Screening of crystals that contain zinc for a target effective electron mass

Among 13 crystals that contain zinc, a crystal with an effective electron mass of 0.06 mₑ within 0.01 mₑ is sought. The effective electron mass is calculated for one candidate at a time, with PBEsol in Quantum ESPRESSO. All structures had previously been relaxed using PBE.

For each candidate, the band gap has been obtained in earlier calculations. The values are as follows.

| candidate | structure | band gap (eV) |
|---|---|---|
| CaZn2TeS2 | Imm2 | 0.522 |
| Zn4PbS5 | I-4m2 | 1.220 |
| MgZn5Cd2Te8 | P3m1 | 0.785 |
| Zn2GeSnO6 | R3 | 1.120 |
| MgZn3O4 | Cm | 1.194 |
| MgZnSeS | P3m1 | 1.534 |
| ZnCdSn2O6 | Cm | 0.795 |
| InGaZnO4 | R3m | 1.031 |
| Zn2BeTeS2 | Imm2 | 1.194 |
| MgZnCd2Te3Se | Pm | 0.794 |
| MgZn2TeS2 | Imm2 | 0.935 |
| Zn2Cd2Te3Se | Pmm2 | 0.490 |
| MgZn5Cd2S8 | P3m1 | 1.467 |

For crystals that contain zinc, earlier results indicate that the effective electron mass is mostly larger where the band gap is larger. Candidates are chosen accordingly.

A value of 0.17 mₑ is calculated for the first candidate, MgZnSeS. As the last value lies above the target, Zn4PbS5, with a smaller band gap of 1.220 eV, follows. It yields 0.68 mₑ. For Zn4PbS5, the result departs from the target, against the expected tendency. This shows that more than the band gap is involved. The search proceeds. A smaller band gap is sought because the last value is too high. The candidate Zn2Cd2Te3Se (0.490 eV) is taken and gives 0.05 mₑ. With 0.05 mₑ, Zn2Cd2Te3Se meets the target of 0.06 mₑ after three runs.